Question: which of the 10 crystals that contain boron has a minimum direct gap of 5.24 eV, within 0.20 eV? The minimum direct gap is calculated with PBEsol in Quantum ESPRESSO, one candidate at a time. The table lists the volume per atom of each candidate as obtained in earlier calculations.

| candidate | volume per atom (Å³) |
|---|---|
| Li3BN2 (I4_1/amd) | 9.15 |
| AlGa2B3N6 (Cm) | 8.44 |
| B3Sb2As (Imm2) | 16.36 |
| Sc2BN3 (P6_3mc) | 11.59 |
| Ga2BP3 (P3m1) | 17.16 |
| Al2Ga3BN6 (Cm) | 10.11 |
| BAsO4 (I-4) | 11.61 |
| CuAgB2H8 (P3m1) | 8.90 |
| LiBO2 (I-42d) | 7.17 |
| MgB2H8 (P4_2nm) | 8.41 |

Earlier results for crystals that contain boron show that those with a larger volume per atom mostly have a smaller minimum direct gap. This guides the choice among the candidates.

For LiBO2, the first candidate, the minimum direct gap is 7.30 eV. Since the last result is too high, the next candidate has a larger volume per atom: Al2Ga3BN6, at 10.11 Å³, giving 2.98 eV. A straight line through the last two results puts the target at a volume per atom of about 8.57 Å³. Nearest among those left: AlGa2B3N6 (8.44 Å³), which gives 3.68 eV. Below the target, so the choice moves to a smaller volume per atom. MgB2H8 (8.41 Å³) gives 5.12 eV. This meets the target of 5.24 eV, so the search ends with this crystal.